The task is to find which of 16 crystals of the NiAs type has a Sommerfeld coefficient of 1.33 mJ/(K²·mol of atoms), within 0.07 mJ/(K²·mol of atoms). The Sommerfeld coefficient is calculated for one candidate at a time with PBEsol+DMFT in w2dynamics. Geometries were taken from a prior relaxation with r2SCAN. The calculations assume a paramagnet at 600 K.

The table below lists the quasiparticle mass enhancement of each candidate, taken from earlier calculations.

```
candidate  mass enhancement
TiSn                  1.190
TiS                   1.284
NbS                   1.126
MoP                   1.107
CrP                   1.332
TiN                   1.189
VS                    1.525
PdSn                  1.020
NbSe                  1.153
PdPb                  1.016
CoSi                  1.238
TiSi                  1.153
RhSn                  1.065
CoSn                  1.501
MoN                   1.123
RhPb                  1.087
```

For crystals of the NiAs type, earlier results indicate that the Sommerfeld coefficient is mostly larger where the quasiparticle mass enhancement is larger. This trend is used to select the next candidate. The search begins with NbS, which gives 1.81 mJ/(K²·mol of atoms). With the value too high, the next choice is PdSn, whose quasiparticle mass enhancement of 1.020 is smaller. The calculation gives 1.37 mJ/(K²·mol of atoms). With this result the target of 1.33 mJ/(K²·mol of atoms) is met within the tolerance, and the search among the crystals ends here.